# A crystal with a chosen change in volume per atom among bismuth-doped crystals that contain sulfur

We search 15 bismuth-doped crystals that contain sulfur for a change in volume per atom of 2.812 %, within 0.200 %, calculating one candidate at a time with PBE+D3(BJ) in the unnamed code.

For each candidate, the distance to the site's neighbours is already known from previous calculations:

```
candidate,crystal structure,defect,mean distance to neighbours (Å)
Pt5Se8S2,P-3m1,"Bi-doped, cell of 60 atoms",2.7255
VWSe2S2,P3m1,"Bi-doped, cell of 24 atoms",2.7037
In4TeSe2S,P3m1,"Bi-doped, cell of 32 atoms",2.8477
Pt4TeSe6S,P3m1,"Bi-doped, cell of 48 atoms",2.7326
WMoSe2S2,P-6m2,"Bi-doped, cell of 24 atoms",2.8539
W2SeS3,C2/m,"Bi-doped, cell of 24 atoms",2.6733
Zr2TeSe2S,P3m1,"Bi-doped, cell of 36 atoms",3.0372
NbWSeS3,P3m1,"Bi-doped, cell of 24 atoms",2.7250
In4Se3S,P3m1,"Bi-doped, cell of 32 atoms",2.9190
Pt3Se4S2,C2/m,"Bi-doped, cell of 27 atoms",2.7140
PtSnSeS3,P3m1,"Bi-doped, −0.8% biaxial strain in the (0001) plane, cell of 24 atoms",3.0634
Mo4Te3Se2S3,Cm,"Bi-doped, cell of 24 atoms",2.8821
PtSnS4,P-3m1,"Bi-doped, +2% biaxial strain in the (0001) plane, cell of 24 atoms",2.7148
Zr3Te5S,P3m1,"Bi-doped, cell of 36 atoms",3.0343
WMoSeS3,P3m1,"Bi-doped, cell of 24 atoms",2.6337
```

The choice of candidate follows a pattern seen earlier for bismuth-doped crystals that contain sulfur. Where the distance to the site's neighbours is larger, the change in volume per atom is mostly smaller. The calculation for Bi-doped VWSe2S2, the first candidate, gives 5.272 %. Too high. The next candidate should have a larger distance to the site's neighbours, so we take Bi-doped Mo4Te3Se2S3 (2.8821 Å). Its result is -0.216 %. Based on a straight line through the last two values, the target lies at a distance to the site's neighbours of approximately 2.7837 Å. The closest candidate not yet calculated is Bi-doped Pt4TeSe6S, at 2.7326 Å, and its result is 1.327 %. To raise the result, we choose Bi-doped Pt3Se4S2, whose distance to the site's neighbours of 2.7140 Å is smaller. The calculation gives 2.781 %. This crystal is therefore the one sought, and the search ends after four runs.